### Finding the biaxial strain in the (001) plane that gives BaYSe2F (P4/mmm) a chosen mean nearest-neighbour distance

This section looks for the biaxial strain in the (001) plane at which the mean nearest-neighbour distance of BaYSe2F (P4/mmm) comes to 2.6624 Å (to within 0.0030 Å). The calculations use PBEsol in the unnamed plane-wave code. Calculations can be run only at the following settings: -3, -2, -1 and 0 %.

The first run, at -1 %, gives 2.6566 Å.

The value so far is too low. Since stretching a crystal usually moves its atoms apart, the next setting to try is 0 %, which gives 2.6695 Å. No available setting meets the tolerance. The neighbouring settings -1 % and 0 % give results on either side of 2.6624 Å, and the closest is -1 %, at 2.6566 Å. Interpolating linearly between them, the target would be reached at roughly -0.6 %.